**Crystals of 5 elements with a target effective electron mass: a computational search**

We search 10 crystals of 5 elements for an effective electron mass of 0.42 mₑ, allowing a tolerance of 0.01 mₑ. Each candidate is treated individually with VASP 6.6.1 at the PBEsol level. Previously calculated values of the band gap are available for all candidates and are reported in the table that follows.

```
candidate              band gap (eV)
BaHfSnPbO6 (P4mm)              2.531
SrLiHfBiO6 (F-43m)             1.749
Cs2Zr2Au2PN3 (Fmm2)            0.706
BaCaGe2H4O8 (I-4)              4.144
Mg2BeCd2HgSe6 (Pm)             1.019
CsRbMg2I3Br3 (P-6m2)           3.342
Mg2Zn4Ga3InO12 (Pm)            0.863
Sr4ZrHfSn2O12 (I4/m)           3.399
Cs2SnPbBrCl5 (P4/mmm)          0.855
AlGa2In2As2P3 (Cm)             0.837
```

Among crystals of 5 elements, previous calculations indicate that a larger band gap generally accompanies a larger effective electron mass, and the selection is made accordingly.

Calculation of the effective electron mass of Cs2Zr2Au2PN3, the first candidate, gives 0.29 mₑ. The value lies below the target. The next candidate, SrLiHfBiO6, has a larger band gap of 1.749 eV and gives 0.36 mₑ. Drawing a straight line through the last two points, the target corresponds to a band gap near 2.643 eV. Of those left, BaHfSnPbO6 is closest at 2.531 eV, and its result is 0.42 mₑ. BaHfSnPbO6 meets the target with 0.42 mₑ, after three runs.